The question is at which strain along [0001] under uniaxial stress the maximum zone-centre phonon frequency without LO shift of MgZnO2 (R-3m) reaches 611.5 cm⁻¹, within 0.4 cm⁻¹. This can be answered with calculations using PBEsol in VASP 6.6.1. The set of settings is fixed at -2, -1, 0, +1 and +2 %, and runs outside that set are not possible.

Starting at 0 %, the calculation gives 614.0 cm⁻¹. Since the result is too high and a single run cannot tell the direction, I checked -2 % as well. The result there is 617.7 cm⁻¹. The linear estimate from the last two runs is about +1.4 %. The nearest setting I can use is +1 %, and it gives 611.6 cm⁻¹. So +1 % does the job, giving 611.6 cm⁻¹. That took three runs altogether.